Calculations with r2SCAN+D4 in VASP are carried out on 8 crystals of space group Cm, one at a time, to find one with a minimum direct gap of 1.75 eV, within 0.09 eV. All calculations were performed on structures that had been relaxed beforehand with PBEsol. For all candidates, the mean atomic mass is available in advance. The values are as follows.

```
candidate,mean atomic mass (u)
MgZnO2,30
BiSb3Te4Se2,124
Zn2Cd3Se2S3,72
Cs2IBrO6,57
Al2GaInN4,37
AlGaO3,29
AlGaS3,39
AlGaSe3,67
```

Earlier results for crystals of space group Cm show that those with a higher mean atomic mass mostly have a smaller minimum direct gap. This relation is used to guide the choice of candidates.

The search begins with AlGaO3. Its minimum direct gap is calculated to be 4.08 eV.

This is too high, so a crystal with a higher mean atomic mass is chosen next: Zn2Cd3Se2S3, with a mean atomic mass of 72 u. It gives 1.56 eV.

The straight line through the two latest results reaches the target at a mean atomic mass near 69 u. AlGaSe3, whose mean atomic mass of 67 u is the closest among those left, gives 1.32 eV.

The result for AlGaSe3 moved away from the target, contrary to the rule of thumb, which shows that the mean atomic mass is not the only factor. The search continues. Since the result falls short of the target, the next candidate should have a lower mean atomic mass. AlGaS3, at 39 u, is selected and yields 1.76 eV.

This crystal is therefore the one sought, and the search ends after four runs.